# Finding the biaxial strain in the (0001) plane that gives HfSe2 (R-3m) a chosen band gap

For HfSe2 (R-3m), we want the biaxial strain in the (0001) plane that gives a band gap of 0.221 eV within 0.030 eV. Calculations with SCAN+rVV10 in VASP settle this. We can run the calculations at -3, -1.5, 0, +1.5 and +3 %, and at no other settings.

At 0 %, the first result is 0.649 eV.

Too high so far, and with one point the direction is unknown. The run at +1.5 % gives 0.820 eV.

From the last two runs, a linear estimate places the target at about −3.8 %. At −3 %, the nearest available setting, we obtain 0.201 eV.

This meets the target of 0.221 eV within the tolerance, so no further runs are needed. In total the search took three runs.